This section seeks the biaxial strain in the (001) plane that brings the mean nearest-neighbour distance of TaNb2VO8 (Cmm2) to 1.9919 Å within 0.0007 Å, using a series of r2SCAN calculations in VASP 6.6.1. The set of settings at which calculations were possible is limited to -1.5, -1, -0.5 and 0 %.

At 0 %, the initial run yields 1.9967 Å. Given that the present result is too high, and given that stretching a crystal usually moves its atoms apart, the appropriate next setting is -0.5 %. It gives 1.9920 Å. This lies within the tolerance around the target of 1.9919 Å, and the search ends after two runs.